To find the biaxial strain in the (001) plane that gives Na4Br3Cl (Pm-3m) a density of 2.871 g/cm³ (within 0.007 g/cm³), I ran SIESTA with optB88-vdW at several settings. We can only run it at -1, 0, +1 and +2 %.

First I tried 0 %. The result was 2.969 g/cm³. So far the value is too high. Since stretching a crystal usually lowers its density, the next setting should be +1 %. It gives 2.921 g/cm³. A linear estimate from the last two runs puts the target near +2.0 %. I used +2 %, the closest setting available. The result was 2.874 g/cm³. This lies within the tolerance of the target. The search took three runs.

The table below lists every run in order.

| strain (%) | density (g/cm³) |
|---|---|
| 0 | 2.969 |
| 1 | 2.921 |
| 2 | 2.874 |